**Biaxial strain in the (0001) plane as a control on the in-plane stress of Zn3AlInO6 (R3m)**

This section traces a search for the biaxial strain in the (0001) plane at which the in-plane stress of Zn3AlInO6 (R3m) equals -4.220 GPa, within 0.600 GPa, based on PET-OMat-S calculations performed in UPET. No settings other than -2, -1, +1 and +2 % were considered in the runs.

Starting at +1 %, the result is 2.329 GPa. The current value is too high, and the physics offers a clear guide here: more stretching needs more tensile stress. Following this, the search turns to -2 %, where the value is -5.316 GPa. Since the results at -2 % and +1 % bracket the target, we try -1 %, which lies between them, and obtain -2.548 GPa. It is not possible to reach -4.220 GPa within the tolerance with the available settings. The two neighbouring settings -2 % and -1 % give results on either side of it, the closer being -2 % at -5.316 GPa. Taking a straight line between them, the target would correspond to about -1.6 %.